**Screening crystals of space group Pmm2 for a target shear modulus**

The question is which of 11 crystals of space group Pmm2 has a shear modulus of 82 GPa, within 4 GPa. I calculate the shear modulus with SevenNet-0 in SevenNet 0.13.0, one candidate at a time. Earlier calculations give the mean nearest-neighbour distance for each candidate, as follows.

| candidate | mean nearest-neighbour distance (Å) |
|---|---|
| ZnHg2PbTe4 | 2.8160 |
| AgPtMo2 | 2.6911 |
| VWSiN | 2.2152 |
| CoNi2PdSi8 | 2.3403 |
| WMo3C4 | 2.1958 |
| BaSrZrTiO6 | 2.1252 |
| MgZn2Se3 | 2.5063 |
| HfMoN2 | 2.2143 |
| Ba2SrZr3O9 | 2.2624 |
| ZrMoN2 | 2.2279 |
| TiMoN2 | 2.1509 |

Earlier results for crystals of space group Pmm2 show that those with a larger mean nearest-neighbour distance mostly have a lower shear modulus. This relation guides the choice among the candidates.

The first calculation, for WMo3C4, gives a shear modulus of 137 GPa. That is too high, so the next candidate should have a larger mean nearest-neighbour distance. I chose MgZn2Se3, whose mean nearest-neighbour distance is 2.5063 Å. It gives 20 GPa. From the last two runs, a straight line reaches the target at a mean nearest-neighbour distance of about 2.3418 Å. I took CoNi2PdSi8 (2.3403 Å), the nearest one left, and got 17 GPa. Contrary to the rule, CoNi2PdSi8 ends up further from the target. Mean nearest-neighbour distance does not decide everything, and the search goes on. Since the result is below the target, I picked a crystal with a smaller mean nearest-neighbour distance: HfMoN2, at 2.2143 Å. It gives 112 GPa. The straight line through the last two results meets the target near a mean nearest-neighbour distance of 2.2541 Å, so I ran Ba2SrZr3O9, whose mean nearest-neighbour distance of 2.2624 Å is the closest left. It gives 80 GPa. That is within tolerance of the target, so this is the crystal the search was for.